Finding the biaxial strain in the (001) plane that gives LuYTa2O8 (C2) a desired band gap

Suppose we need the band gap of LuYTa2O8 (C2) to be 6.07 eV, within 0.01 eV. Calculations with HSE06@PBE in GPAW 26.7.0 tell us which biaxial strain in the (001) plane achieves this. Before these calculations, all structures were relaxed with r2SCAN. Calculations are available only at the following settings: -2.4, -1.2, 0, +1.2 and +2.4 %.

The first run, at 0 %, gives 6.02 eV. The value is too low, and the direction to move is not yet known, so a second run follows at -2.4 %. It yields 5.92 eV. Drawing a straight line through the two most recent results, the target lies at roughly +1.2 %. At the nearest setting, +1.2 %, the result is 6.07 eV. With that, the target is met within the tolerance, and the search ends.